Among 12 crystals that contain aluminium, one with a Young's modulus of 96.52 GPa, to within 8.00 GPa, is sought. Each candidate is calculated in turn with MACE-MPA-0 in MACE.

Below is the volume per atom of each candidate, taken from earlier calculations.

```
candidate                  volume per atom (Å³)
BaZrAl2O6 (P4/mmm)                         10.9
Al2B2AsPN2 (P3m1)                          12.2
AlBiO3 (cubic perovskite)                  11.0
AlInCd2O5 (P6_3/mmc)                       13.6
Mg2AlCuS4 (I-42m)                          20.9
AlW2 (Fmmm)                                15.4
Zn3Al6In (P1)                              17.4
AlGaBAs3 (C222_1)                          20.1
GaAlN2 (P-4m2)                             11.2
Al2SbP (Cm)                                24.7
Al2In4Sb3As3 (C2)                          30.4
TiAlCoPt (Pmmm)                            13.9
```

Among crystals that contain aluminium, a larger volume per atom has mostly gone with a lower Young's modulus in earlier results. The search uses this to pick the next candidate. First, Mg2AlCuS4 is calculated: 62.76 GPa. The result falls short of the target. Zn3Al6In, whose volume per atom is smaller at 17.4 Å³, follows and gives 32.89 GPa. The result for Zn3Al6In moved away from the target, against the rule of thumb. So the volume per atom is not all that counts, and the search goes on. With the value too low, the next candidate is AlInCd2O5, with a smaller volume per atom (13.6 Å³). It yields 92.78 GPa. The crystal matches the target of 96.52 GPa. The search ends after three runs.